The question was which of 8 crystals of three elements had an effective hole mass of 1.0 mₑ, within 0.1 mₑ. I calculated the effective hole mass for one candidate at a time with PBE in SIESTA. All structures had been relaxed with PBE+D3(BJ) first, and the calculations here were done on those. The band gap of each candidate was already known from earlier calculations:

| candidate | structure | band gap (eV) |
|---|---|---|
| Sn3SeS5 | P3m1 | 0.84 |
| Hf3Se2S4 | Cm | 0.65 |
| HfPtS4 | P2/m | 0.64 |
| LuYCl6 | C2 | 4.53 |
| WMo3S8 | P-6m2 | 0.78 |
| HfSn2S6 | R-3 | 0.41 |
| W3MoSe8 | Pmm2 | 0.85 |
| Hf3SeS5 | P3m1 | 0.51 |

Among crystals of three elements, earlier results showed band gap and effective hole mass mostly rising together: a larger band gap usually meant a larger effective hole mass. This guided the choice.

I started with HfPtS4, which gave 0.6 mₑ.

The result was below the target, so the next candidate needed a larger band gap. I chose W3MoSe8 (0.85 eV), which gave 0.8 mₑ.

Since the value was too low, I went for LuYCl6, with a larger band gap of 4.53 eV. It came out at 1.5 mₑ.

No untried candidate had a band gap between 0.85 eV and 4.53 eV, which is where the results and the search rule placed the crystal we were after. I closed the search at that point. The closest value came from W3MoSe8, at 0.8 mₑ.